Matching a specified longitudinal speed of sound among crystals that contain silicon

This search determines which of 11 crystals that contain silicon reaches a longitudinal speed of sound of 8.3 km/s within 0.2 km/s. The longitudinal speed of sound is obtained with revPBE in SIESTA, for one candidate per run. For each candidate, the mean nearest-neighbour distance from earlier calculations is as follows.

```
candidate	structure	mean nearest-neighbour distance (Å)
SiGe3	P-4m2	2.485
SnSiO4	F-43m	1.690
SiC	zinc blende	1.908
CaSiO3	cubic perovskite	1.970
RuSi	CsCl type	2.555
SiGe	zinc blende	2.458
SiC	P6_3mc	1.905
GeSiO3	cubic perovskite	1.968
SnSiO3	cubic perovskite	2.024
SiPbO3	cubic perovskite	2.046
ZnSiN2	P3m1	1.802
```

Earlier results for crystals that contain silicon show that those with a larger mean nearest-neighbour distance mostly have a lower longitudinal speed of sound. This guides the choice of candidates.

1. For SiC (zinc blende), the first crystal calculated, the longitudinal speed of sound comes out as 12.2 km/s.
2. The value is too high. SiGe, with its larger mean nearest-neighbour distance of 2.458 Å, is calculated next and yields 6.4 km/s.
3. Below target. Selecting a smaller mean nearest-neighbour distance: SiPbO3, mean nearest-neighbour distance 2.046 Å, result 6.1 km/s.
4. Contrary to the guiding assumption, SiPbO3 gives a value further from the target. Mean nearest-neighbour distance alone does not account for the result. Further candidates are calculated. To raise the result, GeSiO3 is chosen, whose mean nearest-neighbour distance is smaller (1.968 Å). Its value is 8.3 km/s.

The result agrees with the target of 8.3 km/s within the tolerance. This crystal is therefore the one sought, found after four runs.